Among 16 crystals that contain silver, I looked for one with a degree of spin polarisation near the Fermi level of 49.9 % (within 3.0 %), calculating the candidates one after another with LDA in GPAW. These calculations start from structures that had already been relaxed with PBEsol. Below are the candidates together with their mean atomic mass, which is known already.

| candidate | structure | mean atomic mass (u) |
|---|---|---|
| CoAg | Cmmm | 83.4 |
| CoCu2Ag | Pmm2 | 73.5 |
| NiAg2Ru | Heusler | 93.9 |
| CoAg | P2/m | 83.4 |
| CoCu4Ag | Pm | 70.2 |
| Co2NiAg | Pmm2 | 71.1 |
| Co6NiAg | P-6m2 | 65.0 |
| Y2CoAg | P4/mmm | 86.2 |
| CuAg2Rh | P4/mmm | 95.5 |
| NiAgRh6 | P-6m2 | 98.0 |
| NiAg | P4/mmm | 83.3 |
| MnAg2Sn | Heusler | 97.3 |
| MnAg2GeTe4 | I-42m | 106.7 |
| NiAgIr6 | P-6m2 | 165.0 |
| LiFeAgTe2 | C2/m | 85.2 |
| CoAg | WC type | 83.4 |

The choice of candidates is guided by earlier results for crystals that contain silver, in which a higher mean atomic mass has mostly gone together with a lower degree of spin polarisation near the Fermi level.

NiAg2Ru was calculated first and gives a degree of spin polarisation near the Fermi level of 44.0 %.

The result is too low, so a crystal whose mean atomic mass is lower comes next. That is Y2CoAg (86.2 u), which gives 5.7 %.

This is a step away from the target for Y2CoAg, which the rule of thumb did not predict, so the mean atomic mass is not the whole story. The search continues with the remaining candidates. Being too low, this calls for a candidate with a mean atomic mass that is lower. CoCu4Ag, at 70.2 u, gives 50.0 %.

This crystal fits the requirement, so no further candidates need to be checked.